Shear modulus across crystals of space group P2/m: finding a match to the target

Here 13 crystals of space group P2/m are screened for a shear modulus of 65.3 GPa, with a tolerance of 4.0 GPa, by calculating one candidate after the other with SevenNet-l3i5 in SevenNet. The table below lists the volume per atom for each candidate, taken from earlier calculations.

```
candidate   volume per atom (Å³)
MnFeB8                      7.26
FeCo2Ni                    11.18
NbVW2                      15.94
Ni2CuAuSn4                 19.35
Co2CuPt                    12.50
Co5Ni                      10.86
MnCrB8                      7.34
MnWB8                       8.16
Na4MgCdCl8                 23.82
MnMoB8                      8.10
YSc4GaN6                   11.84
Mg4ZnSnO6                  11.00
Na3Co3GeO8                 10.51
```

In earlier results for crystals of space group P2/m, those with a larger volume per atom have mostly had a lower shear modulus, and this guides the choice here.

For the first candidate, MnWB8, the calculated shear modulus is 128.0 GPa. The result is too high, so a crystal whose volume per atom is larger comes next. That is NbVW2 (15.94 Å³), which gives 49.4 GPa. A linear estimate from the last two results points to a volume per atom of roughly 14.37 Å³. The nearest remaining crystal is Co2CuPt (12.50 Å³), and its result is 64.9 GPa. That matches the target of 65.3 GPa, and the search ends after three runs.